## Tuning the lattice parameter c of Na6GeS (P-6m2) by pressure

For Na6GeS (P-6m2) I looked for the pressure that gives a lattice parameter c of 8.80 Å, accepting a deviation of up to 0.02 Å. The calculations were done with CHGNet 0.3.0 in the chgnet package. Only the following settings can be run: 0, 1, 2 and 4 GPa.

Starting point: 1 GPa, with a result of 8.85 Å. Status: the value is too high. From physics, pressure usually shortens the lattice parameters. I therefore ran 2 GPa next, which returned 8.74 Å. No setting meets the target. The target of 8.80 Å lies between the results for 1 GPa and 2 GPa, which are neighbours, but neither is within tolerance. The closest is 1 GPa with 8.85 Å. A straight line between the two results reaches 8.80 Å at about 1.5 GPa.